For Cs2CdS2O6 (R-3m), the pressure that gives a volume per atom of 18.21 Å³, within 0.10 Å³, is sought here with MACE-MPA-0+D3(BJ) in MACE. The accessible settings are limited to 0, 1.5, 3 and 6 GPa, and no intermediate values can be run.

At 1.5 GPa, the first run gives 17.51 Å³. Physically, pressure lowers the volume per atom. The value so far being too low, the next run uses 0 GPa and produces 18.26 Å³. This meets the target of 18.21 Å³ within the tolerance, and no further runs are needed after two runs. An interpolation between the runs places exactly 18.21 Å³ at about 0.10 GPa.